This search asks which biaxial strain in its plane gives AgBP2S6 (single layer) an electron affinity of 4.60 eV, to within 0.01 eV. Each step is a PBE calculation in the unnamed code. Each candidate setting must come from this list: -1.5, -0.75, 0, +0.75 and +1.5 %.

Starting at -1.5 %, we get 4.39 eV. The search starts at an extreme setting, and the value there is too low. That leaves only one direction to go. Setting -0.75 % comes next and yields 4.44 eV.

Drawing a straight line through the two latest points puts the target near +1.65 %. At +1.5 %, the nearest setting we can use, the value is 4.60 eV. This one is within the tolerance, and the search finishes.